Which of these 12 crystals of three elements reaches a minimum direct gap of 1.458 eV, to within 0.200 eV? To find out, we run HSE06 calculations in VASP 6.6.1, one crystal after another. Here is the formation energy for each candidate, as found in earlier calculations.

```
candidate                  formation energy (eV/atom)
NbCu3S4 (I-42m)                               −0.6368
TiGeO3 (cubic perovskite)                     −2.0449
Ca6SeS5 (P-62m)                               −2.1914
LuGaO3 (cubic perovskite)                     −2.4778
SnSiO4 (I-4)                                  −2.1658
Sr2CaS3 (P-3m1)                               −2.2943
ScAlO3 (R-3c)                                 −3.3715
KInO2 (R-3m)                                  −1.3398
RbCdF3 (cubic perovskite)                     −2.5610
CaSnO3 (R-3)                                  −2.3407
Ca3SnO (Pm-3m)                                −1.6845
CaZrO3 (I4/mcm)                               −3.4089
```

Previous results for crystals of three elements show minimum direct gap mostly decreasing as formation energy increases, so the candidates are chosen with that in mind.

We start with LuGaO3, which gives 5.425 eV. Above target. Going to a higher formation energy, we calculate NbCu3S4 (−0.6368 eV/atom) and get 1.476 eV. The result lies within the tolerance, which makes this crystal the answer.